To find a crystal among 14 crystals of space group C2/c with a formation energy of -1.501 eV/atom (within 0.060 eV/atom), I calculated candidates one at a time using r2SCAN in the unnamed plane-wave code.

The table below lists the mean nearest-neighbour distance of each candidate, as known from earlier calculations.

<table>
<tr><th>candidate</th><th>mean nearest-neighbour distance (Å)</th></tr>
<tr><td>SrCoGe2O6</td><td>1.8508</td></tr>
<tr><td>Sr3Si2As4</td><td>2.6144</td></tr>
<tr><td>Pb3TeSe2</td><td>3.0944</td></tr>
<tr><td>ScAlGaN3</td><td>2.0667</td></tr>
<tr><td>NaMgAlS3</td><td>2.3360</td></tr>
<tr><td>Sr3Si2P4</td><td>2.5208</td></tr>
<tr><td>V2S5</td><td>2.1421</td></tr>
<tr><td>BaN2</td><td>1.6947</td></tr>
<tr><td>Sr3Si2Sb4</td><td>2.7860</td></tr>
<tr><td>Mn5Ge2</td><td>2.5742</td></tr>
<tr><td>NaBiO2</td><td>2.1714</td></tr>
<tr><td>BaTiS4</td><td>2.3296</td></tr>
<tr><td>MgH2SeO5</td><td>1.4650</td></tr>
<tr><td>CaMgSi2O6</td><td>1.7292</td></tr>
</table>

Among crystals of space group C2/c, a larger mean nearest-neighbour distance mostly goes with a higher formation energy, at least in earlier results. That is a useful guide here.

The first candidate is Sr3Si2P4, and its formation energy comes out as -1.042 eV/atom. That is too high, so a crystal with a smaller mean nearest-neighbour distance comes next: NaBiO2, whose mean nearest-neighbour distance is 2.1714 Å. It gives -1.477 eV/atom. Close enough: this is the crystal that was wanted.